**Picking one of the films with (0001) faces by its electron affinity**

We go through 13 films with (0001) faces one at a time, computing the electron affinity with PBEsol in CP2K, until one lands within 0.09 eV of 5.53 eV. For each candidate, the band gap is already known from earlier calculations. The table collects these values.

```
candidate       crystal structure                    film  band gap (eV)
Si5Se2O8(0001)                  –  9 Å, Se at the surface           2.33
AlGaO3(0001)                  R-3                  13.3 Å           3.71
Ga2O3(0001)                  R-3c                   9.0 Å           2.66
SiO2(0001)                      –   9 Å, O at the surface           3.64
GeO2(0001)                 P3_221                   9.5 Å           3.35
Te(0001)                   P3_121                   6.0 Å           0.55
AlCoO3(0001)                  R-3                   8.6 Å           1.22
Rh2S3(0001)                  R-3c                   7.9 Å           0.20
AlN(0001)                P6_3/mmc                  10.5 Å           3.42
Si5S2O8(0001)                   –   9 Å, S at the surface           2.84
Ge3N4(0001)                P6_3/m                   6.2 Å           1.14
Ga2Se3(0001)               P6_122                  16.0 Å           0.90
In2O3(0001)                  R-3c                  19.3 Å           1.10
```

Earlier results for films with (0001) faces show that those with a larger band gap mostly have a smaller electron affinity. This guides the choice of candidates.

1. Ga2O3(0001) goes first, with an electron affinity of 4.45 eV.
2. That is too low, so we move to a crystal with a smaller band gap: AlCoO3(0001), at 1.22 eV. It gives 5.58 eV.

This crystal fits 5.53 eV, so the search closes after two runs.